For ScSb (rock salt), the share of Sb replaced by P is sought at which the heat capacity at 300 K equals 22.5 J/(K·mol of atoms), within 0.2 J/(K·mol of atoms). Calculations with PBEsol, carried out in VASP 6.6.1, provide the answer. The available settings are restricted to 0, 25, 50, 75 and 100 %, and no intermediate values can be computed.

Starting at 75 %, one obtains 23.0 J/(K·mol of atoms). The value exceeds the target. One run alone does not indicate the direction of change, so a further run follows at 100 %, giving 22.2 J/(K·mol of atoms). Between the adjacent settings 75 % and 100 % the result passes the target of 22.5 J/(K·mol of atoms), yet neither falls within the tolerance. Interpolating linearly gives about 91 % as the point where the target would be reached. Of the two, 100 % comes closest, at 22.2 J/(K·mol of atoms).